A crystal with a set maximum zone-centre phonon frequency without LO shift, sought among crystals of space group Pmmm

Among 12 crystals of space group Pmmm, one with a maximum zone-centre phonon frequency without LO shift of 869.3 cm⁻¹, within 20.0 cm⁻¹, is to be found. Candidates are calculated one at a time with SevenNet-l3i5 in SevenNet. Earlier calculations give the following values of volume per atom for the candidates.

```
candidate   volume per atom (Å³)
HfTi2TaO8                   11.7
SiGe2PbO8                   10.5
CaCuSO                      16.3
Co3Ni7PdPt                  11.8
Mn3Fe9Co4                   11.4
SiGe2SnO8                   10.0
AlCuGeAs2                   20.7
CaCuSeO                     18.7
HfSi2PbO8                   11.0
CaCuTeO                     22.5
TaCoNiIr                    13.3
KNaNbVO6                    12.1
```

The choice was guided by earlier results for crystals of space group Pmmm: where the volume per atom is larger, the maximum zone-centre phonon frequency without LO shift is mostly lower.

1. The first candidate is CaCuTeO, with a maximum zone-centre phonon frequency without LO shift of 519.8 cm⁻¹.
2. Too low. Next comes CaCuSO, whose volume per atom is smaller (16.3 Å³). Result: 369.2 cm⁻¹.
3. The result for CaCuSO moved away from the target, against the rule of thumb. So the volume per atom is not all that counts. The search continues. To bring the result up, SiGe2SnO8 is calculated next, with a smaller volume per atom of 10.0 Å³. It gives 874.4 cm⁻¹.

This crystal meets the target. The search was completed in three runs.